The question here is which biaxial strain in the (0001) plane brings the band gap of Ba3Nb2ZnO9 (P-3m1) to 2.845 eV within 0.010 eV, and we address it with vdW-DF-cx in SIESTA 5.4.2. All structures had previously been relaxed with PBE, a different method from the one used for the properties. Runs were possible at -2.4, -1.2, 0, +1.2 and +2.4 % and at no other settings, which limits the question to these points.

We begin at +2.4 %, which yields 2.640 eV. With the first run at a limit of the range and its value too low, the search could move in one direction only. It turned next to +1.2 %, and the result was 2.726 eV. A straight line through the last two runs reaches the target at about -0.5 %. The nearest available setting is 0 %, which gives 2.796 eV. A linear estimate from the last two runs points to about -0.8 %, so we run at -1.2 %, the closest available setting, and obtain 2.844 eV. This meets the target of 2.845 eV within the tolerance, and the search stops.